### A target ionisation energy among films with (110) faces

Which of 12 films with (110) faces has an ionisation energy of 6.7 eV, within 0.2 eV? The ionisation energy is calculated for one candidate at a time, with r2SCAN in the unnamed plane-wave code.

For each candidate, the band gap was calculated earlier. These values appear below.

| candidate | crystal structure | film | band gap (eV) |
|---|---|---|---|
| CdPb4Te5(110) | I4/m | 21.2 Å | 0.7 |
| Mg2C(110) | antifluorite | 11.5 Å | 0.8 |
| BeSnSb2(110) | I-42d | 10.7 Å | 0.2 |
| TiO2(110) | P4_2/mnm | 9.7 Å | 1.7 |
| LiCl(110) | rock salt | 14.3 Å | 5.9 |
| LiF(110) | rock salt | 10.1 Å | 6.9 |
| In2Ge2O7(110) | C2/m | 5.2 Å | 2.4 |
| LaNiBi(110) | half-Heusler | 4.7 Å | 0.7 |
| ScAlN2(110) | P4/mmm | 17.2 Å | 1.5 |
| HC2N3(110) | Cmc2_1 | 11.6 Å | 3.4 |
| GaAlP2(110) | Pmc2_1 | 10.0 Å | 1.9 |
| Bi2SeO6(110) | Ccce | 8.0 Å | 3.1 |

Among films with (110) faces, a larger band gap mostly goes with a higher ionisation energy, according to earlier results. The search made use of this.

The first calculation, for LiF(110), gives 7.6 eV. This exceeds the target. LiCl(110) is chosen next, since its band gap of 5.9 eV is smaller. The result is 7.0 eV. The value is too high. The search moves to a smaller band gap. HC2N3(110), with 3.4 eV, gives 6.8 eV. This crystal is therefore the one sought.